At what share of Ni replaced by Pt does the formation energy of Ni6Si5Ge (Pm) reach −0.52 eV/atom, within 0.01 eV/atom? We answer this with calculations using PBE in VASP. Only the following settings are available for runs: 0, 33.3, 66.7, 83.3 and 100 %.

A first calculation at 0 % yields −0.41 eV/atom. The result at the extreme setting exceeds the target, which leaves settings on a single side. Of these, 66.7 % is the next to run, and it returns −0.49 eV/atom. Not far enough yet. The next setting along the same direction is 83.3 %, and it gives −0.52 eV/atom. We have reached the target of −0.52 eV/atom within the tolerance, which ends the search.